We search 12 crystals of space group I4/mmm for a density of 5.47 g/cm³, allowing 0.40 g/cm³ either way. One candidate at a time, the density is calculated with PET-MAD-S 1.6 in UPET.

For every candidate, the mean atomic mass is known in advance and listed below.

```
candidate  mean atomic mass (u)
Sc3GaN4                   32.58
LuAl8Cu4                  49.62
BaCu2As2                  82.85
Ti2Ag                     67.87
ZrHf4N5                   87.52
W2S5O                     68.00
Y2Sc2InN5                 45.26
Lu2ZnO4                   68.47
Zn3AgPt4                 135.54
Ca2Sb                     67.31
Nb7Mo                     93.29
Li3Zn                     21.55
```

Earlier results for crystals of space group I4/mmm show that those with a higher mean atomic mass mostly have a higher density as well. We use this to guide the choice among the candidates.

The search opens with ZrHf4N5, whose calculated density is 12.39 g/cm³. The value lies above the target, so we turn to Sc3GaN4, whose mean atomic mass of 32.58 u is lower. It comes out at 4.95 g/cm³. From a straight line through the previous two results, the target should sit at a mean atomic mass near 36.42 u. The best match left is Y2Sc2InN5, whose mean atomic mass is 45.26 u, and it gives 5.76 g/cm³. That makes this crystal the one we wanted, and the search is done.